Locating a target minimum direct gap among crystals of space group R-3c that contain oxygen

To identify which of 9 crystals of space group R-3c that contain oxygen reaches a minimum direct gap of 1.98 eV, within 0.08 eV, the candidates are calculated in turn with PBE in SIESTA.

The table below lists the mean nearest-neighbour distance of the candidates as known from earlier calculations.

<table>
<tr><th>candidate</th><th>mean nearest-neighbour distance (Å)</th></tr>
<tr><td>ScBO3</td><td>1.540</td></tr>
<tr><td>LiNbO3</td><td>2.001</td></tr>
<tr><td>Ca4PtO6</td><td>2.187</td></tr>
<tr><td>GaBO3</td><td>1.517</td></tr>
<tr><td>Cs6Br4O</td><td>3.182</td></tr>
<tr><td>Lu2O3</td><td>2.203</td></tr>
<tr><td>Sr4PtO6</td><td>2.273</td></tr>
<tr><td>LaInO3</td><td>2.222</td></tr>
<tr><td>AlBO3</td><td>1.502</td></tr>
</table>

The choice is guided by earlier results for crystals of space group R-3c that contain oxygen, in which those with a larger mean nearest-neighbour distance mostly have a smaller minimum direct gap.

The search starts with LaInO3, giving 2.71 eV. This is too high, so a crystal with a larger mean nearest-neighbour distance is taken next: Sr4PtO6, with 2.273 Å. It gives 2.08 eV. Since the target has been exceeded, Cs6Br4O is chosen for its larger mean nearest-neighbour distance of 3.182 Å, and it gives 1.93 eV. The crystal sought is thus found after three runs.